I look for the strain along [001] under uniaxial stress at which the volume per atom of InBN2 (P-4m2) comes to 9.973 Å³, within 0.008 Å³, using r2SCAN in VASP 6.6.1. The available settings are -1.5, 0, +1.5 and +3 %, and I have no runs between them.

The run at 0 % comes first and gives 10.028 Å³. So far the result is too high, and stretching a crystal usually gives it more volume. I therefore tried -1.5 % next and got 9.978 Å³. That is close enough to the target of 9.973 Å³, and the search ends here.